Among 8 crystals of the NiAs type, we looked for a Fermi velocity of 3.38 ×10⁵ m/s to within 0.20 ×10⁵ m/s, calculating one candidate at a time with optB88-vdW in CP2K.

Earlier calculations had given the volume per atom for every candidate, as shown in the following table.

| candidate | volume per atom (Å³) |
|---|---|
| AuSi | 18.63 |
| TcN | 9.79 |
| MoN | 10.33 |
| GaP | 17.87 |
| NbS | 15.77 |
| MoC | 10.39 |
| TaN | 10.81 |
| PdGe | 17.78 |

Earlier results had shown that, for crystals of the NiAs type, the volume per atom and Fermi velocity mostly rise together, a larger volume per atom going with a higher Fermi velocity. This informed the choice.

First calculated was GaP, with a Fermi velocity of 7.26 ×10⁵ m/s.

The value was above the target. We moved to a smaller volume per atom and took MoN (10.33 Å³), which gave 3.30 ×10⁵ m/s.

That matched the target of 3.38 ×10⁵ m/s, and no further crystals were checked.